## Screening point defects in crystals that contain lead for a given maximum gap near the Fermi level

We search 12 point defects in crystals that contain lead for a maximum gap near the Fermi level of 0.718 eV, within 0.080 eV. Each candidate is calculated in turn with r2SCAN in VASP. Earlier calculations give the change in volume per atom of each candidate. The table lists these values.

```
candidate   crystal structure                      defect  change in volume (%)
PbCl2                    Pnma                      25% Sb                  3.61
Pb2SO5                   C2/m                      25% In                 −1.74
PbSe                rock salt  Ge-doped, cell of 32 atoms                 −0.45
Pb2SeS                   C2/m                    6.25% Al                 −1.58
CdPb3S4                  Pmmm                    8.33% Sb                 −0.10
Pb5SeS4                  Immm                       25% P                 −2.04
ZrTiPb2O6                Pmm2                     16.7% F                  2.24
PbClF                  P4/nmm   S-doped, cell of 24 atoms                  0.38
PbTe                rock salt  Ir-doped, cell of 32 atoms                 −2.33
PbS                 rock salt  Mg-doped, cell of 32 atoms                 −1.96
Mg2Pb4SeS5               P3m1  Au-doped, cell of 36 atoms                 −1.28
MgPbTeSe                  R3m  Bi-doped, cell of 28 atoms                  0.11
```

Earlier work on point defects in crystals that contain lead shows a trend. A larger change in volume per atom mostly comes with a larger maximum gap near the Fermi level. The next candidate is chosen with this in mind.

We start with CdPb3S4 with 8.33% Sb. The calculated maximum gap near the Fermi level is 0.404 eV. This lies below the target. We therefore try S-doped PbClF, whose change in volume per atom is larger, at 0.38 %. Its result is 2.301 eV. The last two results suggest, on a straight line, a change in volume per atom of about −0.02 %. So Bi-doped MgPbTeSe comes next, with 0.11 %. It gives 0.751 eV. This meets the target of 0.718 eV, so the search ends here.